Which of 9 crystals that contain arsenic has a longitudinal speed of sound of 4.6 km/s, within 0.1 km/s? The longitudinal speed of sound is calculated with MACE-MPA-0 in MACE 0.3.16, one candidate at a time. The mean atomic mass of each candidate is already known and is listed below.

```
candidate    structure  mean atomic mass (u)
GaAl3As4          P3m1                  56.3
Ga5As4P            R3m                  67.9
GaIn5As4P2          Pm                  83.8
Al3In2As5         Imm2                  68.5
Al2In3As3P2        R3m                  68.5
Ga3AsP2           P3m1                  57.7
GaBSbAs            R3m                  69.3
Al4B4As3P5        P3m1                  33.2
Li9Sb2As          Immm                  31.7
```

In earlier results for crystals that contain arsenic, the longitudinal speed of sound is mostly lower when the mean atomic mass is higher. This relation is used to select the next candidate. For Li9Sb2As, the first candidate, the longitudinal speed of sound comes out as 4.8 km/s. The value lies above the target, so GaAl3As4, whose mean atomic mass is higher at 56.3 u, is calculated next. It gives 5.6 km/s. The result for GaAl3As4 moved away from the target, contrary to the working rule, so the mean atomic mass does not determine the outcome alone. The search continues. Since the value exceeds the target, a crystal with a higher mean atomic mass is chosen next. This is GaIn5As4P2, at 83.8 u, which gives 4.2 km/s. The result is too low. The next candidate, GaBSbAs, has a lower mean atomic mass (69.3 u) and gives 4.7 km/s. This crystal therefore meets the criterion, and the search stops after four runs.